Which of the crystals of three elements has the wanted band gap

Search over 8 crystals of three elements. Target band gap: 3.93 eV within 0.20 eV. Each candidate is a separate MS2 calculation in GPAW 26.7.0. The crystal structures were relaxed beforehand with PBE.

The mean atomic mass is already known for every candidate:

```
candidate                   mean atomic mass (u)
ZrTaGe2 (Pmmm)                               104
Li2CN2 (I4/mmm)                               11
CsPbBr3 (cubic perovskite)                   116
Ga2AsP (Pmc2_1)                               61
GaInO3 (R-3)                                  47
LiGaO2 (R-3m)                                 27
GeSn2C (P3m1)                                 81
SnPbBi2 (P3m1)                               186
```

Known trend for crystals of three elements: as mean atomic mass rises, band gap mostly falls. The choice of candidates follows this. Starting candidate: Ga2AsP, with 1.27 eV. Too low. So the next pick has a lower mean atomic mass. LiGaO2, with 27 u, gives 4.02 eV. This is the crystal the search was for. The search ends.